Using PBEsol in VASP, we look for the share of Pt replaced by Pd at which the formation energy of Pt4Si3Ge (Pm) equals -0.643 eV/atom to within 0.004 eV/atom. The choice is limited to 0, 25, 50, 75 and 100 %. Runs at other settings are not possible.

A first run at 100 % yields -0.592 eV/atom. Because the first run already sat at the end of the range and came out too high, every remaining setting lies on one side of it. We therefore continued with 50 % and obtained -0.643 eV/atom. Since this is within the tolerance, we stop here.